Here the aim is to find, among 10 crystals of space group Pm that contain sulfur, one with a minimum direct gap of 0.210 eV, within 0.040 eV. The calculations use r2SCAN+rVV10 in the unnamed plane-wave code and cover one candidate at a time. The following table gives the mean atomic mass of every candidate. This property is known in advance.

| candidate | mean atomic mass (u) |
|---|---|
| Sn4TeSeS2 | 93.19 |
| WMoSeS3 | 75.82 |
| Sb4Te4SeS | 110.85 |
| CdSn5S6 | 74.86 |
| CrMoSO5 | 32.50 |
| Ga2Bi2Te3S3 | 103.64 |
| Bi2Sb2Te3S3 | 114.05 |
| Al2Bi2Te3S3 | 95.09 |
| In2Bi2Te3S3 | 112.66 |
| Sn4Te2SeS | 105.13 |

Earlier results for crystals of space group Pm that contain sulfur show that those with a higher mean atomic mass mostly have a smaller minimum direct gap. This guides the choice.

The first calculation is for WMoSeS3. Its minimum direct gap is 1.628 eV. This is too high. So the next candidate should have a higher mean atomic mass. It is Bi2Sb2Te3S3, with a mean atomic mass of 114.05 u. It gives 0.228 eV. So this crystal meets the target of 0.210 eV. The search stops.